The aim here is a volume per atom of 30.89 Å³ for SnPbTeSe (P4/mmm), accurate to 0.03 Å³, and the setting to vary is the strain along [100] under uniaxial stress. All runs use r2SCAN in VASP. It is worth stating the constraint explicitly: the only settings available for runs are -1.5, 0, +1.5 and +3 %.

Starting at 0 %, we find 31.05 Å³. The value so far is too high. Since stretching a crystal usually gives it more volume, the next setting should lie on the side this indicates, and so we take −1.5 %, which gives 30.87 Å³. With this the target of 30.89 Å³ is reached within the tolerance, and the search ends after two runs.